Which of 11 films with (110) faces that contain selenium has an ionisation energy of 5.64 eV, within 0.07 eV? The ionisation energy is calculated with PBEsol in GPAW, one candidate at a time.

Known values of the band gap, from earlier calculations, for each candidate:

| candidate | crystal structure | film | band gap (eV) |
|---|---|---|---|
| ZnSe(110) | zinc blende | 11.9 Å | 1.710 |
| MgCdSe2(110) | I-42d | 17.0 Å | 1.770 |
| SnSeS(110) | I4_1md | 5.3 Å | 0.777 |
| LiGaSe2(110) | I-42d | 6.2 Å | 2.343 |
| Zn5Se3S2(110) | – | 10 Å, S at the surface | 1.757 |
| GePbSeS(110) | Pmn2_1 | 7.6 Å | 0.625 |
| ScCuSe2(110) | I-42d | 4.0 Å | 1.758 |
| Sn2SeS(110) | – | 8 Å, S at the surface | 0.657 |
| AlAgSe2(110) | I-42d | 10.4 Å | 1.657 |
| CsKSe(110) | half-Heusler | 11.3 Å | 1.711 |
| Na2Se3(110) | Cmc2_1 | 5.8 Å | 1.349 |

For films with (110) faces that contain selenium, a larger band gap has mostly gone with a higher ionisation energy in earlier results. The choice is guided by that.

A first calculation, for Zn5Se3S2(110), returns 5.75 eV.

Too high. Turning to a smaller band gap, the next candidate is ZnSe(110) (1.710 eV), which gives 5.67 eV.

With a result matching 5.64 eV, this crystal is the one looked for. It took two runs.